**Electron affinity of GaAlN2 (P-4m2) as a function of thickness of a film with (100) faces**

At which thickness of a film with (100) faces does the electron affinity of GaAlN2 (P-4m2) reach 3.442 eV, within 0.020 eV? Calculations with r2SCAN in the unnamed plane-wave code answer this. We can run at 4.7, 7.9, 11 and 14.1 Å. No other settings are possible.

We start at 4.7 Å. The result is 3.729 eV.
The first run at an extreme setting gave a value that was too high. This leaves settings on one side only. We therefore try 11 Å. The result is 3.334 eV.
The target lies between the results at 4.7 Å and 11 Å. The next run is at 7.9 Å, between the two. It gives 3.437 eV.
This is within the tolerance of the target, 3.442 eV. The search ends here, after three runs.